Using the chgnet package with CHGNet 0.3.0, we calculate the density of 13 crystals of space group P4/mmm, one at a time, until one reaches 6.214 g/cm³ within 0.200 g/cm³.

The mean atomic mass is already known for each candidate and is listed below.

| candidate | mean atomic mass (u) |
|---|---|
| LaGdV2O6 | 49.4 |
| LuPb2AsO6 | 76.0 |
| Cd2TeS | 96.1 |
| CdSnO2 | 65.8 |
| LiTiO2 | 21.7 |
| AlBBi2O6 | 55.2 |
| NaInO | 51.3 |
| MoTeO6 | 39.9 |
| Fe7Co4Ni3 | 57.3 |
| W3Mo | 161.9 |
| ZrSnPb2O6 | 72.0 |
| KSn2BiO6 | 58.1 |
| Ca2NbFeO6 | 32.5 |

In earlier results for crystals of space group P4/mmm, candidates with a higher mean atomic mass were mostly those with a higher density. This informs which one we try next. Our first calculation, for LiTiO2, yields 4.084 g/cm³. Since the value falls short, we try MoTeO6, whose mean atomic mass is higher at 39.9 u. It gives 4.670 g/cm³. Drawing a straight line through the latest two results gives a mean atomic mass of about 87.9 u. We calculate Cd2TeS (96.1 u) and obtain 6.261 g/cm³. This crystal fits the search, and no further candidates need to be checked.